Which of the films that contain tellurium has the wanted electron affinity

The question was which of 12 films that contain tellurium reaches an electron affinity of 3.2 eV within 0.1 eV, and we answered it by calculating one candidate at a time with PBE in GPAW 26.7.0. Before the calculations, the structures were relaxed with a different method, LDA. The band gap of every candidate is available from earlier calculations and is collected here.

```
candidate,crystal structure,film,band gap (eV)
ScIn3Te2S2(100),–,"8 Å, S at the surface",0.91
Bi2TeO2(100),I4/mmm,7.9 Å,0.60
Mg2CdHg2Te3S2(010),Cm,8.7 Å,1.69
ScIn3Te2Se2(100),–,"8 Å, Se at the surface",0.86
MgCdTe2(11-20),P3m1,9.1 Å,2.19
ZnCd2Te2Se(010),Imm2,10.9 Å,1.24
CdTe(10-10),wurtzite,15.7 Å,1.24
SnPbTe2(11-20),R-3m,4.5 Å,0.79
GaInTe2(11-20),R-3m,4.2 Å,0.43
ScIn3Te4(100),–,"8 Å, Te at the surface",0.64
HgZnTe2(11-20),R3m,4.4 Å,1.81
GaIn3Te4(100),I-42m,8.2 Å,0.39
```

In earlier results for films that contain tellurium, the electron affinity was mostly smaller where the band gap was larger. The search uses this as a guide.

The search began with GaIn3Te4(100), with a result of 4.3 eV.

The value is above the target, and the next candidate therefore has a larger band gap. For HgZnTe2(11-20), with 1.81 eV, the result is 3.2 eV.

This lies within the tolerance around the target of 3.2 eV, so this crystal is the one sought, found after two runs.